## Finding the share of N replaced by C that gives ZrN (rock salt) the wanted density

Using PBEsol in the unnamed code, we looked for the share of N replaced by C at which the density of ZrN (rock salt) comes to 7.059 g/cm³, allowing a deviation of 0.030 g/cm³. Calculations are available only at 0, 25, 50, 75 and 100 %, so the answer is limited to these settings.

A first calculation at 100 % yields 6.737 g/cm³. With the first run at an extreme setting giving too low a value, there was only one way to go, and 75 % was run next, giving 6.895 g/cm³. From a straight line through the two latest points, the target should lie at about 49 %. The closest setting, 50 %, gives 7.061 g/cm³. This is within the tolerance, which ends the search after three runs.